The question here is at which biaxial strain in the (0001) plane the density of AlGa2P3 (P3m1) reaches 3.446 g/cm³, within 0.008 g/cm³. We answer it with PBEsol calculations in VASP. The available settings are limited to -1, 0, +1 and +2 %.

We start at 0 % and get 3.550 g/cm³. Our current value is too high, and stretching a crystal usually lowers its density. The search therefore moves to +2 %, which gives 3.446 g/cm³. The result falls within the tolerance, so the search is finished after two runs.